Finding the biaxial strain in the (001) plane that gives PbO (P4/nmm) a set mean nearest-neighbour distance

The task: find the biaxial strain in the (001) plane that gives PbO (P4/nmm) a mean nearest-neighbour distance of 2.3317 Å, within 0.0007 Å. We calculate with rev-vdW-DF2 in VASP. Only a fixed set of settings is available: -1.5, -1, -0.5 and 0 %.

At -1.5 % the calculation gives 2.3275 Å. Physics points the way here: stretching a crystal usually moves its atoms apart. With the value too low, we pick -0.5 %. The result is 2.3367 Å. Fit a straight line to the last two points. It predicts the target at about -1.04 %. At -1 %, the nearest setting, we obtain 2.3321 Å. This is close enough. We end the search here.

Read the table from top to bottom to follow the runs as they happened.

```
strain (%)  mean nearest-neighbour distance (Å)
-1.5                                     2.3275
-0.5                                     2.3367
-1                                       2.3321
```